ZnAl2O4 (spinel): reaching a target maximum zone-centre phonon frequency without LO shift by varying the biaxial strain in the (001) plane

Our aim is a maximum zone-centre phonon frequency without LO shift of 725.9 cm⁻¹ for ZnAl2O4 (spinel), within 3.0 cm⁻¹, by choosing the biaxial strain in the (001) plane. We find the right setting through PBE calculations done with VASP. Calculations can be run only at the settings -3, -1.5, 0, +1.5 and +3 %.

We start with 0 % and obtain 738.9 cm⁻¹. This is too high, and a single run does not tell us which way to go, so we make a second run at -3 %. It gives 763.6 cm⁻¹.

A linear estimate from the last two runs points to about +1.6 %. The nearest setting we can use is +1.5 %, and it gives 724.8 cm⁻¹. This is within the tolerance, so the search ends here.